# Search over biaxial strain in the (0001) plane for the band gap of WMoS4 (P-6m2)

For WMoS4 (P-6m2), the biaxial strain in the (0001) plane giving a band gap of 1.293 eV, within 0.007 eV, was sought. The runs used G0W0@LDA in ABINIT. The calculations used structures previously relaxed with PBE+D3(BJ). Runs were available for -2.4, -1.2, 0, +1.2 and +2.4 %, and only for these.

The first run, at 0 %, gave 1.265 eV.

Too low so far. The direction could not be told from one run, so a run at -2.4 % was added, which gave 1.311 eV.

A straight line through the last two runs reached the target at about -1.5 %. The nearest available setting was -1.2 %, which gave 1.293 eV.

With this the target of 1.293 eV was met within the tolerance, and the search stopped.